Problem: for SiGe3O8 (C2), which share of Ge replaced by Sn brings the band gap to 2.572 eV within 0.070 eV? Each trial is a PBEsol calculation in GPAW 26.7.0. All crystal structures had first been relaxed with PBE. Runs are possible only at 0, 33.3, 66.7 and 100 %.

We begin at 100 % and obtain 2.172 eV.

Since the first run sat at the end of the range and came out too low, the search can move in one direction only. Step: 66.7 %, giving 2.592 eV. The result meets the target 2.572 eV within the tolerance, so no further run is needed.